The aim is to find the share of Si replaced by Sn at which SiGe (zinc blende) has a volume per atom of 26.807 Å³ to within 0.400 Å³. Each run is a PET-MAD-S 1.6 calculation in UPET. Only 0, 25, 50, 75 and 100 % can be used as settings for the runs.

A first calculation at 0 % returns 21.412 Å³.

Too low a value from the first run, made at the outermost setting, leaves one side to search. Running 50 % next yields 24.869 Å³.

By a linear estimate, the target lies at about 78 %. The next run uses 75 %, the nearest available, and gives 26.852 Å³.

This is within the tolerance, so the search ends after three runs.